Finding the share of Se replaced by Te that gives Cd4Se3S (P-43m) a chosen volume per atom

At what share of Se replaced by Te is the volume per atom of Cd4Se3S (P-43m) equal to 26.95 Å³, within 0.20 Å³? Stillinger-Weber calculations in LAMMPS give the answer. Calculations can be done at 0, 33.3, 66.7 and 100 % and at no other setting.

Starting at 100 % gives 31.52 Å³. Starting at the extreme setting left a value that is too high. Every remaining setting lies on one side. The next run uses 66.7 % and gives 29.93 Å³. By a straight line through the last two points, the target lies at about 4 %. 0 % is the nearest setting and gives 26.95 Å³. This is within the tolerance of the target, so the search ends.